For Pb2SeS (P4/mmm), the band gap depends on shear strain between [001] and [110]. The aim is a value of 0.234 eV, within 0.007 eV. The calculations are done with OFR2 in VASP 6.6.1. The settings at which a calculation may be performed are restricted to 0, +1.5, +3 and +4.5 %.

Start at 0 %. The result is 0.309 eV.

The first run used a setting at one end of the range. Its result was too high. Only settings on one side remain. The next run uses +3 %. It gives 0.237 eV. The value is close enough to the target. No further runs are needed.